At what biaxial strain in the (100) plane does the density of Ti2CN (P4/mmm) reach 5.02 g/cm³, within 0.01 g/cm³? We answer this with PBE calculations in VASP 6.6.1. Pick from 0, +0.5, +1 and +1.5 %. Those are the only settings we can run.

The first run, at +1 %, gives 5.05 g/cm³. The last value was too high. Since stretching a crystal usually lowers its density, the right move is toward +1.5 %. The result there is 5.01 g/cm³. That falls within the tolerance. We are done after two runs.